## Matching a target mean nearest-neighbour distance within crystals of three elements

To find a mean nearest-neighbour distance of 3.005 Å within 0.040 Å among 12 crystals of three elements, candidates are calculated one at a time with MACE-MPA-0 in MACE 0.3.16.

Each candidate's mean atomic mass, already known, is listed in the table.

```
candidate  structure  mean atomic mass (u)
Cd2SeS            Cm                  84.0
Ta2WGe6         C222                 109.1
CaAg4Bi2        R-3m                 127.1
Al2Ni3Cu       P-6m2                  48.9
MgCuO2          R-3m                  30.0
TiTaN2          Pmm2                  64.2
NaCoO2         P-3m1                  28.5
SnSiO4          F222                  35.1
Cu3Sb2P4       P-43m                  62.0
GaHO2         Pmn2_1                  25.7
AlGa3Sb4        Amm2                  90.4
Si4Ge7Sn3        R3m                  69.8
```

Earlier results for crystals of three elements show that those with a higher mean atomic mass mostly have a larger mean nearest-neighbour distance, which guides the choice. The first candidate, Al2Ni3Cu, gives 2.396 Å. This is too low, so a crystal with a higher mean atomic mass follows: AlGa3Sb4 (90.4 u), which gives 2.684 Å. Being too low, the result calls for a higher mean atomic mass. Ta2WGe6, with 109.1 u, gives 2.683 Å. Against the rule of thumb, Ta2WGe6 moved the result away from the target. The mean atomic mass is evidently not the only factor, and the search goes on. A higher mean atomic mass should raise the result, so CaAg4Bi2 (127.1 u) is calculated next, giving 2.984 Å. The search therefore ends here, with this crystal as the one sought.